The task is to find which of 8 sodium-doped crystals has a change in volume per atom of 0.903 %, within 0.060 %. We calculate the change in volume per atom for one candidate at a time with PBEsol in the unnamed plane-wave code. From earlier calculations we already know the distance to the site's neighbours of every candidate. The values are collected here:

<table>
<tr><th>candidate</th><th>crystal structure</th><th>defect</th><th>mean distance to neighbours (Å)</th></tr>
<tr><td>HfO2</td><td>P2_1/c</td><td>Na-doped, cell of 24 atoms</td><td>2.3324</td></tr>
<tr><td>SrCl2</td><td>fluorite</td><td>Na-doped, cell of 48 atoms</td><td>3.0114</td></tr>
<tr><td>MgSe</td><td>wurtzite</td><td>Na-doped, cell of 36 atoms</td><td>2.7886</td></tr>
<tr><td>Zr2Hf3Sn</td><td>Pmm2</td><td>Na-doped, cell of 24 atoms</td><td>3.1432</td></tr>
<tr><td>InAs</td><td>zinc blende</td><td>Na-doped, cell of 32 atoms</td><td>2.7463</td></tr>
<tr><td>K2PdCl4</td><td>P4/mmm</td><td>Na-doped, cell of 28 atoms</td><td>3.0771</td></tr>
<tr><td>Mg5ZnO6</td><td>Amm2</td><td>Na-doped, cell of 48 atoms</td><td>2.2097</td></tr>
<tr><td>WSi2</td><td>I4/mmm</td><td>Na-doped, cell of 48 atoms</td><td>2.6580</td></tr>
</table>

We can use a trend from earlier results here. For sodium-doped crystals, those with a larger distance to the site's neighbours mostly have a smaller change in volume per atom.

We start with Na-doped SrCl2, which gives −0.265 %. To bring the result up, we choose Na-doped InAs, whose distance to the site's neighbours of 2.7463 Å is smaller. Its result is 0.644 %. A straight line through the last two results puts the target at a distance to the site's neighbours of about 2.6708 Å. Among the remaining candidates, Na-doped WSi2 comes nearest (2.6580 Å), and it gives 0.923 %. That matches the target within the tolerance, and the search ends with this crystal.